Goal: find the shear strain between [11-20] and [0001] at which YCo4Ni (P-6m2) has a mean nearest-neighbour distance of 2.482 Å within 0.003 Å, using PBE calculations in VASP. Runs are possible only at 0, +2.25, +4.5 and +6.75 %.

With +6.75 % as the starting point, the value is 2.447 Å. Starting from an extreme setting gave a value that was too low. That leaves settings on one side only, and +2.25 % comes next, with a result of 2.481 Å. This falls within the tolerance, so the search for 2.482 Å ends with two runs.